The question addressed here is which of 13 crystals of space group R-3m has a volume per atom of 23.55 Å³, within 0.60 Å³. The volume per atom is calculated for one candidate at a time with PET-MAD-S 1.6 in UPET.

For all candidates, the mean atomic mass is available beforehand and appears in the table that follows.

```
candidate,mean atomic mass (u)
Ag4PbSb2,126.03
BaMgF4,39.60
V3Sb2,79.27
MgZrSb2,89.76
Al2Ga2C3,32.78
ZnCdC2N4,32.23
Zr2Al4C5,31.86
MgZnO2,30.42
Sr2SeO,67.55
Sr3Bi2O8,62.22
Au4C3,117.70
Cs3RbI2Br2,112.23
In2Ag3,110.65
```

Earlier results for crystals of space group R-3m show that those with a higher mean atomic mass mostly have a larger volume per atom, and this tendency guides the choice of candidates.

Starting with BaMgF4, the calculated volume per atom amounts to 14.77 Å³.

This result is too low, so a crystal with a higher mean atomic mass is taken next: Sr2SeO, whose mean atomic mass is 67.55 u. It gives 23.21 Å³.

This crystal is therefore the one sought, and the search concludes.